# Crystals of 5 elements screened for band gap

We calculate the band gap of 12 crystals of 5 elements one after the other with PBEsol in GPAW, until a value lies within 0.080 eV of 0.434 eV. The geometries come from a prior relaxation with r2SCAN. Known values of mean atomic mass for all candidates:

| candidate | structure | mean atomic mass (u) |
|---|---|---|
| WMoSbAsP2 | Pm | 90 |
| Mg3ZnBe2Cd2S8 | P2 | 40 |
| Al2Ga2SbAs2P | C2 | 62 |
| AlGaIn4Sb2P4 | Cm | 77 |
| Cu2HgPbSeS3 | Cc | 89 |
| ScAl2Ga2InN6 | Cm | 36 |
| MgCu2SiSe3S | Cm | 56 |
| HfTiTaRuO8 | P-1 | 53 |
| ZnCd3PbTe4Se | C222 | 120 |
| WMoSbAsP2 | Cm | 90 |
| PbBiSbS3O3 | P1 | 76 |
| In2CdSnAs2P2 | Fmm2 | 84 |

For crystals of 5 elements, earlier results indicate that the band gap is mostly smaller where the mean atomic mass is higher. The choice of candidates follows this trend.

First, Al2Ga2SbAs2P is calculated. Its band gap is 0.717 eV. To bring the value down, PbBiSbS3O3 is chosen for its higher mean atomic mass of 76 u. It yields 0.554 eV. Joining the last two results by a straight line gives a mean atomic mass of roughly 86 u. Among those left, In2CdSnAs2P2 is nearest at 84 u. It yields 0.000 eV. Linear estimate from the last two results: a mean atomic mass of about 78 u. Nearest remaining candidate: AlGaIn4Sb2P4 (77 u). Result: 0.402 eV. The search therefore ends: this is the crystal sought.